The question is at what biaxial strain in the (001) plane the volume per atom of GaInTeS (Pm) equals 31.39 Å³, give or take 0.04 Å³. Each run is a PBE calculation in VASP 6.6.1. Only a fixed set of settings can be run here: 0, +0.8, +1.6 and +2.4 %.

At 0 %, the result is 31.11 Å³. The value so far is too low. Since stretching a crystal usually gives it more volume, the next setting to try is +1.6 %. It gives 31.68 Å³. The last two runs, joined by a straight line, point to about +0.79 %. So the next run is at +0.8 %, the nearest setting available, and it gives 31.40 Å³. That is within the tolerance, so the search stops here.